Which biaxial strain in the (10-10) plane gives AlGa2Sb3 (P3m1) the volume per atom I want

I wanted the biaxial strain in the (10-10) plane at which AlGa2Sb3 (P3m1) has a volume per atom of 29.11 Å³, to within 0.06 Å³. To find it, I ran PBEsol in the unnamed code. The only settings available for runs are -1, 0, +1 and +2 %.

Starting at 0 %, I get 28.71 Å³. The result so far is too low. Since stretching a crystal usually gives it more volume, I moved to +1 %, which gives 29.12 Å³. That is within the tolerance, so the search ends here. An interpolation between the runs puts exactly 29.11 Å³ at about +0.98 %.